Which of 11 crystals of space group P3m1 has a formation energy of −1.136 eV/atom, within 0.100 eV/atom? The formation energy is calculated with MACE-MPA-0+D3(BJ) in MACE 0.3.16, one candidate at a time.

Previously calculated values of mean nearest-neighbour distance are as follows.

```
candidate,mean nearest-neighbour distance (Å)
AlGa2Sb3,2.6514
ZnSnO2,2.0891
MgZnCd2Te4,2.7547
SnSeS,2.6290
ZrSnS4,2.5696
SiGe3O8,1.6783
TiSnSe2S2,2.5450
YScO3,2.1609
AlIn3Bi4,2.8463
YGaO3,2.0210
MgZnS2,2.3576
```

Among crystals of space group P3m1, those with a larger mean nearest-neighbour distance have mostly had a higher formation energy in earlier results, and the search uses this as a guide. The calculation for AlGa2Sb3, chosen first, gives a formation energy of −0.103 eV/atom. This is above the target, so the next candidate has a smaller mean nearest-neighbour distance: MgZnS2, with a mean nearest-neighbour distance of 2.3576 Å. It gives −1.176 eV/atom. This crystal therefore meets the criterion, and the search stops after two runs.